At which share of Te replaced by Se does the lattice parameter a of Te (P3_121) come to 7.8181 Å, within a tolerance of 0.0300 Å? Calculations with rVV10, carried out in the unnamed code, are used to answer this. Runs were possible at 0, 16.7, 50, 83.3 and 100 % only, and the discussion below is confined to these settings.

The first calculation, at 50 %, gives 7.5557 Å. Because the value is too low and one run does not show which way to move, a second setting, 83.3 %, is tried. The result there is 7.4570 Å. Because the direction of the last step was wrong, the following run is placed at 16.7 %, on the other side, and yields 7.7053 Å. The previous step brought the value closer to the target without reaching it. Continuing in the same direction, a run at 0 % yields 7.8357 Å. This lies within the tolerance, and the search therefore ends after four runs. Interpolation between the calculated points indicates that exactly 7.8181 Å would correspond to a setting of about 2.3 %.